Which of 11 crystals of space group C2 reaches a density of 6.20 g/cm³, within 0.30 g/cm³? To answer this, the density is calculated with LDA in SIESTA 5.4.2, one candidate after another.

The mean atomic mass of each candidate is already known and is listed in the table below.

\begin{tabular}{lr}
\hline
candidate & mean atomic mass (u) \\
\hline
Sc2B3N5 & 19.2 \\
AgWP2Se6 & 82.7 \\
ZnCd2S3 & 64.4 \\
Ta3NbP4 & 95.0 \\
Al2Cu2TeS3 & 50.6 \\
NiRhAs2Se6 & 78.5 \\
Li2Ga2TeS3 & 47.1 \\
Al2B3N5 & 15.6 \\
LiScBi2O7 & 52.9 \\
LiAg3Pt2H4 & 72.5 \\
Nb4AsP3 & 67.4 \\
\hline
\end{tabular}

Among crystals of space group C2, a higher mean atomic mass has mostly gone together with a higher density in earlier results, which provides a guide for the search. The search opens with ZnCd2S3, for which the density comes to 4.81 g/cm³. Since this is too low, a crystal with a higher mean atomic mass is taken next: NiRhAs2Se6, with a mean atomic mass of 78.5 u, which gives 6.16 g/cm³. It follows that this is the crystal being looked for, found after two runs.